### Which of the elemental crystals has the elastic constant C11 we need

Which of these 13 elemental crystals has an elastic constant C11 of 98.75 GPa, to within 10.00 GPa? We work through them one at a time with SevenNet-l3i5 in SevenNet.

For each candidate, the volume per atom is known from earlier calculations and is given in the following table.

```
candidate  structure  volume per atom (Å³)
Cu          P6_3/mmc                 11.78
Ag               bcc                 18.17
Au               bcc                 18.29
Sn               bcc                 27.88
As             Pm-3m                 20.28
Sr               bcc                 51.62
Ti               fcc                 17.33
Al               hcp                 16.48
Ag               fcc                 18.07
Fe               bcc                 11.48
Ni               fcc                 10.83
Rh               fcc                 14.24
Se             Pm-3m                 22.61
```

Earlier results tell us that for elemental crystals, the elastic constant C11 is mostly lower when the volume per atom is larger. That guides the choice here. For Ag (fcc), the first candidate, the elastic constant C11 is 111.07 GPa. The result is above the target. We move to a larger volume per atom and pick As (20.28 Å³), which gives 223.68 GPa. The value for As moved the wrong way, which shows that the volume per atom is not the whole story. We keep going. To bring the value down we choose a larger volume per atom: Sn has 27.88 Å³ and gives 41.36 GPa. Fitting a straight line to the last two results gives an estimated volume per atom of 25.49 Å³. Se, at 22.61 Å³, is the best match left. It yields 99.01 GPa. That is within the tolerance, so this is the crystal we were looking for.